### Screening films with (11-20) faces for a chosen ionisation energy

Among 9 films with (11-20) faces, I searched for one with an ionisation energy within 0.03 eV of 5.69 eV, calculating the candidates one at a time with PBE+D3(BJ) in CP2K. The crystal structures come from an earlier relaxation with LDA.

Earlier calculations give the band gap of all candidates, as listed below.

| candidate | crystal structure | film | band gap (eV) |
|---|---|---|---|
| Al4C3(11-20) | R-3m | 5.0 Å | 0.2 |
| LiBSe2(11-20) | P3m1 | 5.3 Å | 1.0 |
| ZnTe(11-20) | wurtzite | 8.5 Å | 2.3 |
| Cd2TeS(11-20) | P3m1 | 4.3 Å | 2.5 |
| La2AlGaO6(11-20) | R-3 | 5.4 Å | 3.4 |
| ZnSiN2(11-20) | R3m | 7.6 Å | 1.2 |
| Hg3TeS2(11-20) | P3m1 | 8.5 Å | 0.7 |
| Hg2TeSe(11-20) | P3m1 | 6.6 Å | 1.1 |
| GaInSb2(11-20) | R3m | 4.4 Å | 1.1 |

For films with (11-20) faces, earlier results indicate that a larger band gap mostly goes with a higher ionisation energy, and I chose the candidates with this in mind.

A first run for Hg2TeSe(11-20) gives 5.21 eV.

Since the result is too low, the next candidate has a larger band gap. I chose Cd2TeS(11-20) (2.5 eV), which gives 5.70 eV.

So this is the crystal that the search was meant to find, reached after two runs.